At what thickness of a film with (11-20) faces does TaN (WC type) reach a mean nearest-neighbour distance of 2.1420 Å, within 0.0040 Å? To find out, I run calculations with PET-OMat-S in UPET 0.3.1. For reference, the settings that can be run are 4.4, 7.3, 10.2 and 13.2 Å. Values in between cannot be computed directly.

The run at 4.4 Å comes out at 2.1063 Å.

The starting point was the extreme setting, and the value it produced was too low. Because no setting lies further out, the remaining candidates are all on one side. Running 7.3 Å gives 2.1424 Å. That is close enough to the target of 2.1420 Å, and the search stops after two runs.